## Matching a set ionisation energy within films with (010) faces

This entry identifies which of 12 films with (010) faces has an ionisation energy of 4.9 eV, within 0.2 eV. It calculates the ionisation energy for one candidate at a time with RPBE in VASP 6.6.1. Before these calculations, a relaxation with PBEsol fixed the crystal structures. Earlier calculations give the band gap of each candidate, as the following table lists.

| candidate | crystal structure | film | band gap (eV) |
|---|---|---|---|
| PtI2(010) | P2_1/c | 8.5 Å | 0.635 |
| YTaO4(010) | P2_1/c | 9.9 Å | 3.712 |
| Rb2S(010) | Pnma | 10.1 Å | 1.470 |
| Ta2O5(010) | Cmmm | 13.0 Å | 0.995 |
| Ba2LaTaO6(010) | C2/m | 12.1 Å | 2.317 |
| ZnCdF4(010) | Cmmm | 14.0 Å | 2.876 |
| Mg3ZnO4(010) | C2/m | 7.5 Å | 1.390 |
| ScAlGaN3(010) | Imm2 | 4.3 Å | 1.953 |
| SiGe(010) | Imm2 | 19.4 Å, H-capped | 0.429 |
| Lu3InN4(010) | C2/m | 8.3 Å | 0.366 |
| Pb6SeS5(010) | C2/m | 18.9 Å | 0.162 |
| CaH2(010) | Pnma | 3.5 Å | 3.479 |

Earlier results for films with (010) faces show that those with a larger band gap mostly have a higher ionisation energy. This guides the choice of candidates.

The search starts with Lu3InN4(010), whose ionisation energy comes out at 3.3 eV. Too low. A candidate with a larger band gap follows, namely Rb2S(010) at 1.470 eV, and yields 2.8 eV. The step to Rb2S(010) goes the wrong way despite the rule of thumb. The band gap guides the search only roughly. Since the value lies below the target, the search picks CaH2(010), whose band gap of 3.479 eV is larger. It gives 5.0 eV. This matches the target of 4.9 eV, and the search ends after three runs.